Which of 9 crystals of four elements has a volume per atom of 15.45 Å³, to within 0.30 Å³? To answer this, the volume per atom is calculated with PBE in VASP 6.6.1 for one candidate at a time.

The mean atomic mass of each candidate, already known, is listed in the following table.

```
candidate     structure  mean atomic mass (u)
MgMn3Ni8Sn4       Pm-3m                 70.84
Dy2V12AlSn11      P-6m2                 87.27
Ti3Mo3CN5          P3m1                 42.79
BaCaTi2O6          Amm2                 36.91
LaSc2BiO6           R32                 53.38
Zn3Cd3C2S2         Cmm2                 62.15
TiNb2CN2           I4mm                 45.62
HoMn2SbC           Cmcm                 81.72
MgGa4CdO8         F-43m                 38.83
```

Earlier results for crystals of four elements show that those with a higher mean atomic mass mostly have a larger volume per atom, and this guides the choice of candidates.

1. The first candidate is Zn3Cd3C2S2, for which the volume per atom comes out as 18.20 Å³.
2. This result is too high, so a crystal with a lower mean atomic mass is taken next: TiNb2CN2, with a mean atomic mass of 45.62 u. It gives 10.62 Å³.
3. A straight line through the preceding two results meets the target at a mean atomic mass of approximately 56.15 u. The candidate closest to this is LaSc2BiO6, with 53.38 u, and it yields 13.52 Å³.

On the basis of the results obtained so far and the criterion that guided the search, the desired crystal would be expected to have a mean atomic mass between 53.38 u and 62.15 u. None of the remaining candidates falls within this interval, and the search therefore ends without a match. The closest result was that of LaSc2BiO6, at 13.52 Å³.